Using VASP at the PBEsol level, we searched for the biaxial strain in the (110) plane giving NaMnAs (P4/nmm) a volume per atom of 18.288 Å³, within 0.070 Å³. Calculations can only be run at the following settings: -2.4, -1.2, 0, +1.2 and +2.4 %.

A first calculation at +2.4 % yields 19.725 Å³. The current value is too high. As stretching a crystal usually gives it more volume, 0 % is the sensible next step, and it gives 19.009 Å³. Drawing a straight line through the last two results suggests about −2.4 %. The nearest setting we can use is −2.4 %, giving 18.326 Å³. That falls within the tolerance, which ends the search after three runs.